The task here is to pick out, from 14 crystals that contain lead, one with a minimum direct gap of 3.22 eV to within 0.10 eV. The minimum direct gap is calculated one crystal after another, using rev-vdW-DF2 in VASP.

For each candidate, the mean nearest-neighbour distance from earlier calculations is as follows.

\begin{tabular}{lrr}
\hline
candidate & structure & mean nearest-neighbour distance (Å) \\
\hline
MgPb2O3 & P4mm & 2.18 \\
Sn3PbO4 & Cm & 2.17 \\
TiPbBr6 & P312 & 2.59 \\
VPb3PO8 & R3m & 1.82 \\
PbCl2 & P6\_3mc & 2.92 \\
PbTe & rock salt & 3.26 \\
MgPbS2 & R3m & 2.55 \\
PbO & Pmn2\_1 & 2.25 \\
GePbS2 & Pmc2\_1 & 2.51 \\
Pb2SeS & Amm2 & 2.78 \\
PbSb2Te4 & R-3m & 3.11 \\
Zn3PbO4 & R3m & 2.04 \\
PbSe & rock salt & 3.08 \\
ZnSnPb2O4 & I4mm & 2.19 \\
\hline
\end{tabular}

Guide for the choice: in earlier results for crystals that contain lead, those with a larger mean nearest-neighbour distance mostly have a smaller minimum direct gap. I started with Sn3PbO4, which gives a minimum direct gap of 1.53 eV. The result is below the target, so the next candidate should have a smaller mean nearest-neighbour distance. VPb3PO8 has 1.82 Å and comes out at 3.18 eV. So this crystal is the one, and no further candidates need checking.